Among 9 crystals that contain titanium, we look for a density of states near the Fermi level of 0.46 states/eV per atom, within 0.03 states/eV per atom, and run AM05 in VASP on one candidate at a time. The table below lists the volume per atom of every candidate from earlier calculations.

```json
[
  {"candidate": "ZrTiN2 (P-6m2)", "volume per atom (Å³)": 10.55},
  {"candidate": "TiIrGe2 (Pmn2_1)", "volume per atom (Å³)": 15.81},
  {"candidate": "HfTi3 (P4/mmm)", "volume per atom (Å³)": 17.87},
  {"candidate": "TiNb2CN2 (Amm2)", "volume per atom (Å³)": 10.61},
  {"candidate": "TiAl (WC type)", "volume per atom (Å³)": 16.20},
  {"candidate": "Ti5Ir3 (P4/mmm)", "volume per atom (Å³)": 14.78},
  {"candidate": "Ti3Mn3Sn2 (P-6m2)", "volume per atom (Å³)": 15.31},
  {"candidate": "Ti5Ru3 (P4/mmm)", "volume per atom (Å³)": 14.54},
  {"candidate": "TiPdGe (P4/nmm)", "volume per atom (Å³)": 15.46}
]
```

Among crystals that contain titanium, a larger volume per atom mostly goes with a higher density of states near the Fermi level, according to earlier results. The search uses this to pick the next candidate.

The first candidate is Ti3Mn3Sn2, and its density of states near the Fermi level comes out as 1.10 states/eV per atom.

Since the value lies above the target, we choose a smaller volume per atom and calculate ZrTiN2 (10.55 Å³), which gives 0.27 states/eV per atom.

Too low. The next candidate, TiNb2CN2, has a larger volume per atom (10.61 Å³) and yields 0.70 states/eV per atom.

The search rule, applied to the results so far, puts the volume per atom of the wanted crystal between 10.55 Å³ and 10.61 Å³. No remaining candidate has a volume per atom in that window, so the screening stops here. The nearest value comes from ZrTiN2, with 0.27 states/eV per atom.